Searching among crystals of two elements for a chosen density

Among 12 crystals of two elements, we look for one with a density of 9.11 g/cm³, within 0.50 g/cm³. The density is calculated for one candidate at a time with BLYP in the unnamed plane-wave code.

The mean atomic mass of every candidate is already known and is listed in the table below.

<table>
<tr><th>candidate</th><th>mean atomic mass (u)</th></tr>
<tr><td>FePt (P4/mmm)</td><td>125.5</td></tr>
<tr><td>HfO2 (fluorite)</td><td>70.2</td></tr>
<tr><td>CuS (rock salt)</td><td>47.8</td></tr>
<tr><td>NiO (rock salt)</td><td>37.3</td></tr>
<tr><td>KBr (rock salt)</td><td>59.5</td></tr>
<tr><td>TiH (rock salt)</td><td>24.4</td></tr>
<tr><td>VO2 (rutile)</td><td>27.6</td></tr>
<tr><td>YN (zinc blende)</td><td>51.5</td></tr>
<tr><td>WC (rock salt)</td><td>97.9</td></tr>
<tr><td>SiC (P6_3mc)</td><td>20.0</td></tr>
<tr><td>LuH2 (fluorite)</td><td>59.0</td></tr>
<tr><td>NaCl (rock salt)</td><td>29.2</td></tr>
</table>

Among crystals of two elements, a higher mean atomic mass has mostly gone together with a higher density in earlier results, and the search makes use of this. The first candidate is NiO, whose density comes out at 6.32 g/cm³. The last result lies below the target, which calls for a higher mean atomic mass. The candidate LuH2, at 59.0 u, yields 9.02 g/cm³. The target of 9.11 g/cm³ has now been reached closely enough, and this crystal ends the search after two runs.